Among 8 films that contain tin, one with an ionisation energy of 4.576 eV, within 0.100 eV, is sought. The ionisation energy is calculated for one candidate at a time at the PBE level with CP2K 2026.2. The crystal structures had been relaxed beforehand with r2SCAN. The band gap of each candidate, as known from earlier calculations, is listed in the following table.

| candidate | crystal structure | film | band gap (eV) |
|---|---|---|---|
| SnO2(100) | rutile | 4.8 Å | 1.8 |
| GeSnO4(001) | I4_1/a | 8.0 Å | 1.3 |
| Ge2SnTe2Se(11-20) | P3m1 | 6.3 Å | 0.7 |
| SiSn(10-10) | wurtzite | 11.0 Å, H-capped | 0.9 |
| YAuSn(110) | half-Heusler | 4.7 Å | 0.4 |
| Si2Ge3Sn(100) | I-4m2 | 8.1 Å, H-capped | 0.9 |
| Si3Ge2Sn(11-20) | P3m1 | 8.1 Å, H-capped | 1.2 |
| Si2GeSn(11-20) | P3m1 | 6.2 Å, H-capped | 2.1 |

In previous results for films that contain tin, the band gap and the ionisation energy tend to rise together, so a larger band gap is taken to indicate a higher ionisation energy when candidates are selected.

The search begins with Si2Ge3Sn(100), for which an ionisation energy of 4.396 eV is calculated. Since this result is too low, a crystal with a larger band gap is selected next: Si3Ge2Sn(11-20), with 1.2 eV, which gives 4.598 eV. The target of 4.576 eV is thus met by this crystal, and no further candidates were examined.